We set out to find which of 13 films with (11-20) faces has an electron affinity of 4.114 eV, within 0.100 eV, calculating the electron affinity with PBE+D3 in VASP for one candidate at a time. All calculations start from structures that had previously been relaxed with PBEsol.

As a starting point, the band gap of each candidate, obtained in earlier calculations, is given in the table below.

| candidate | crystal structure | film | band gap (eV) |
|---|---|---|---|
| KCaCO3F(11-20) | P-6m2 | 12.7 Å | 4.055 |
| Ga2AsN(11-20) | R3m | 7.1 Å | 0.528 |
| AlAgS2(11-20) | P3m1 | 15.7 Å | 1.606 |
| Al2O3(11-20) | R3m | 9.0 Å | 3.361 |
| K5Br2Cl3(11-20) | R-3m | 9.0 Å | 4.125 |
| SnGeSiC(11-20) | R3m | 7.5 Å | 0.155 |
| Al3As2P(11-20) | P3m1 | 4.0 Å | 2.001 |
| AlIn2Sb2As(11-20) | P3m1 | 8.9 Å | 0.898 |
| AlGaPN(11-20) | P3m1 | 8.7 Å | 0.839 |
| MgSiN2(11-20) | R3m | 9.2 Å | 1.569 |
| CaSb2O6(11-20) | P-31m | 10.5 Å | 1.852 |
| GaAlN2(11-20) | P3m1 | 4.7 Å | 1.613 |
| In2AsP(11-20) | R3m | 8.5 Å | 1.098 |

Within films with (11-20) faces, earlier results show the band gap and the electron affinity moving in opposite directions for the most part, with a larger band gap mostly meaning a smaller electron affinity, and this informed the order of the search.

For Al3As2P(11-20), the first candidate, the electron affinity turned out to be 3.744 eV. The result was too low. We therefore chose a candidate with a smaller band gap, AlAgS2(11-20) with 1.606 eV, and obtained 4.144 eV. This is the crystal that was sought, so the search ended here after two runs.